# Screening crystals that contain cadmium for a chosen value of refractive index at 589 nm with excitons

Using G0W0+BSE in VASP 6.6.1, we calculate the refractive index at 589 nm with excitons of 8 crystals that contain cadmium one at a time until one reaches 3.0, within 0.1. The calculations use crystal structures that had already been relaxed with another method, r2SCAN.

The mean atomic mass is already known for every candidate and is listed below:

| candidate | mean atomic mass (u) |
|---|---|
| Mg5CdTe6 (P31m) | 83.3 |
| Be5CdTe6 (P31m) | 76.9 |
| CaCdO2 (P4/nmm) | 46.1 |
| CdTiO3 (R3c) | 41.7 |
| Cd2BiSbO6 (R3) | 65.2 |
| Be3CdSe4 (P-43m) | 56.9 |
| CaCdC2O6 (R-3) | 27.3 |
| Ca2CdO3 (P-3m1) | 40.1 |

For crystals that contain cadmium, earlier results indicate that the mean atomic mass and the refractive index at 589 nm with excitons mostly rise together, with a higher mean atomic mass going with a higher refractive index at 589 nm with excitons. We let this guide the search.

Beginning with Be3CdSe4, we find a refractive index at 589 nm with excitons of 2.6.

The result is too low, so we pick Be5CdTe6, which has a higher mean atomic mass of 76.9 u. Its calculation gives 3.0.

The search is thus finished after two runs, since this crystal is the one we set out to find.